**Finding the strain along [001] under uniaxial stress that gives BaTiO3 (Amm2) a chosen volume per atom**

We look for the strain along [001] under uniaxial stress at which BaTiO3 (Amm2) has a volume per atom of 12.85 Å³. A result within 0.01 Å³ of this counts as a match. All runs use PBEsol in VASP. We cannot choose any setting we like here. The only ones we can run are -1.5, -0.75, 0, +0.75 and +1.5 %.

We begin at +1.5 %. This first run gives 12.99 Å³. At this point the result is too high. Here a basic fact helps us: stretching a crystal usually gives it more volume. Following it, we choose 0 % for the next run and obtain 12.85 Å³. This is close enough to the target of 12.85 Å³, so the search ends after two runs.